# Screening films with (001) faces that contain oxygen for a given ionisation energy

The question is which of 17 films with (001) faces that contain oxygen has an ionisation energy within 0.10 eV of 2.46 eV. Calculations with PBEsol in the unnamed plane-wave code are made for one candidate after another. The mean nearest-neighbour distance of each candidate is known from earlier calculations. The following table lists these values.

```
candidate          crystal structure                     film  mean nearest-neighbour distance (Å)
ZnGeO3(001)                     Pnma                    7.5 Å                                 1.90
TiO2(001)                   I4_1/amd                    9.6 Å                                 1.93
HfTiO4(001)                     C2/m                   14.4 Å                                 1.92
NiWO4(001)                      P2/c                    9.8 Å                                 1.85
CdO(001)                    P4_2/mnm                    5.4 Å                                 2.13
CaSO4(001)                      Cmcm                   10.5 Å                                 1.62
ZrSiO4(001)                        –   13 Å, O at the surface                                 1.73
Ba2CuP2Se2O6(001)                  –  13 Å, Se at the surface                                 1.85
TiSiO4(001)                     P2_1                    4.8 Å                                 1.65
Zn2CuAs2O8(001)                  P-1                   18.8 Å                                 1.75
GdNbO4(001)                   I4_1/a                    8.3 Å                                 1.93
Ga2O3(001)                      C2/m                   11.3 Å                                 1.85
GeO2(001)                   P4_12_12                   10.8 Å                                 1.73
Li2O(001)                       Pnma                    8.7 Å                                 1.89
LuGaO3(001)                     C2/m                   11.9 Å                                 1.90
KAgSiO3(001)                    C2/c                    5.0 Å                                 1.85
Sr3SiO(001)                     Pnma                    3.5 Å                                 2.55
```

Within films with (001) faces that contain oxygen, earlier results show a trend. Those whose mean nearest-neighbour distance is larger mostly have an ionisation energy that is lower. This trend guides which candidate is taken next. LuGaO3(001) is calculated first. The result is 6.48 eV. Since the result is too high, CdO(001) is chosen next for its larger mean nearest-neighbour distance of 2.13 Å. It yields 5.55 eV. The result is above the target. The next candidate, Sr3SiO(001), has a larger mean nearest-neighbour distance of 2.55 Å and gives 2.48 eV. This value is within the tolerance. The search thus ends after three runs with this crystal.